The question is which of 12 crystals of four elements has a longitudinal speed of sound of 4.6 km/s, to within 0.2 km/s. To answer it, we calculate the longitudinal speed of sound candidate by candidate, using MACE-MPA-0 in MACE 0.3.16.

Here is the mean nearest-neighbour distance for each candidate, as found in earlier calculations:

```
candidate,mean nearest-neighbour distance (Å)
In4BiSbP2 (R3m),2.663
TiNbNO3 (P2_1),1.982
Cu2ZnSnS4 (I-42m),2.341
ZnInNiBi (P3m1),2.593
NbW2Si5Ge (Cm),2.630
AlIn2P2N (P3m1),2.299
Sr2ZrSnO6 (P4/m),2.198
Si2Ge3Pb2C (Pmm2),2.255
BaCaLi2H6 (Fm-3m),2.088
ZnCdSn4O10 (Amm2),2.051
La2TlCdAg4 (P4/mmm),3.152
Hf2Si2SeS (P4mm),2.641
```

Here is a helpful pattern from earlier results: among crystals of four elements, the longitudinal speed of sound mostly falls as the mean nearest-neighbour distance rises. So we let the mean nearest-neighbour distance guide our choice.

1. The first candidate is TiNbNO3, which gives 7.1 km/s.
2. To bring the value down, we go to a crystal with a larger mean nearest-neighbour distance: ZnInNiBi, at 2.593 Å. This gives 3.2 km/s.
3. Following a straight line through the two latest results, we want a mean nearest-neighbour distance near 2.374 Å. Cu2ZnSnS4, with 2.341 Å, is the closest one left. It gives 4.7 km/s.

This crystal meets the target of 4.6 km/s, so no more candidates need to be checked. In total the search took three runs.